Search over pressure for the volume per atom of CeO2 (fluorite)

Search over pressure for CeO2 (fluorite). Target volume per atom: 13.10 Å³ ± 0.03 Å³. Method PBEsol, program GPAW. We can compute at 0, 2, 4 and 6 GPa, and at no setting in between.

The starting run, at 0 GPa, yields 13.16 Å³.

As pressure lowers the volume per atom, a value that is too high calls for a step toward 2 GPa. That run gives 13.02 Å³.

No setting meets the target. 0 GPa and 2 GPa are neighbours, and 13.10 Å³ lies between their results, but neither result is within tolerance. The closest is 0 GPa at 13.16 Å³. A straight line between the two results reaches 13.10 Å³ at about 0.9 GPa.